### Finding the biaxial strain in the (0001) plane that gives Al2AsP (P3m1) a target density

We want to find the biaxial strain in the (0001) plane at which Al2AsP (P3m1) has a density of 3.006 g/cm³, to within 0.008 g/cm³, using PBEsol in VASP. Runs are only possible at the following settings: 0, +1.2, +2.4 and +3.6 %.

At 0 %, the first calculation yields 3.065 g/cm³. Our current value is too high. Physics points the way here: stretching a crystal usually lowers its density. Following that, we moved to +2.4 % and obtained 2.958 g/cm³. The linear estimate from the last two runs is about +1.3 %. The closest setting we can use is +1.2 %, which yields 3.011 g/cm³. That is close enough to the target of 3.006 g/cm³, and no further runs are needed.